Which of 10 crystals that contain hafnium has a density of 7.78 g/cm³, within 0.20 g/cm³? The density is calculated for one candidate at a time with PBE in the unnamed code.

For each candidate the mean atomic mass is known beforehand:

```
candidate   structure  mean atomic mass (u)
SrHf2O5          Cmmm                    66
Hf3SnTe8         C2/m                   140
Hf2Ti          P6/mmm                   135
Hf4N             Cmce                   146
HfSi3O2          Cmcm                    49
HfH3Cl          P-3m1                    43
HfBeC2N        P4/mmm                    45
NaHf3NbBi3       P6mm                   160
Hf2B5           P-3m1                    59
La3Hf2O3         R-3m                   103
```

The choice is guided by earlier results for crystals that contain hafnium, in which the density is mostly higher where the mean atomic mass is higher. Starting with Hf2Ti, the result is 10.91 g/cm³. Too high, so the search turns to a lower mean atomic mass, choosing SrHf2O5 (66 u), which gives 7.74 g/cm³. This crystal meets the criterion, and the search concludes after two runs.